A search over the biaxial strain in the (100) plane for a chosen band gap of SiO2 (Imma)

For SiO2 (Imma), the goal is a band gap of 6.184 eV within 0.010 eV, and PBE calculations in CP2K are used to find the biaxial strain in the (100) plane that achieves it. Because the runs could be performed only at -0.8, 0, +0.8 and +1.6 %, the search for the wanted value is restricted to these settings.

The search opens with a run at 0 %, which gives 6.128 eV. That value falls short of the target, but one run alone does not tell which way to move, so we add a run at +1.6 %, which gives 5.922 eV. Drawing a straight line through the last two results places the target near -0.43 %. The run at -0.8 %, the nearest possible setting, gives 6.180 eV. This lies within the tolerance, so the search ends here.